**Searching crystals of space group I-42d for a target electronic permittivity**

The aim is to find, among 10 crystals of space group I-42d, a crystal with an electronic permittivity of 6.078, accepted within 0.100. Each candidate is calculated separately with r2SCAN+D3(BJ), using the unnamed code.

Earlier calculations provide the minimum direct gap for every candidate, as shown in the following table.

| candidate | minimum direct gap (eV) |
|---|---|
| GeSe2 | 2.21 |
| AlCuS2 | 2.27 |
| CuBS2 | 1.93 |
| AgGaS2 | 1.62 |
| MgGeP2 | 1.69 |
| CuBSe2 | 1.68 |
| AuBS2 | 2.07 |
| CuPN2 | 2.38 |
| ZnGeP2 | 1.59 |
| SiO2 | 6.67 |

The choice of candidates is guided by earlier results for crystals of space group I-42d: there, a larger minimum direct gap mostly comes with a lower electronic permittivity.

The first candidate is MgGeP2, with a calculated electronic permittivity of 8.338. Because the value is too high, the search turns to CuPN2, which has a larger minimum direct gap (2.38 eV). The calculation gives 6.072. This value matches 6.078 within the tolerance, so this crystal is the one that was looked for.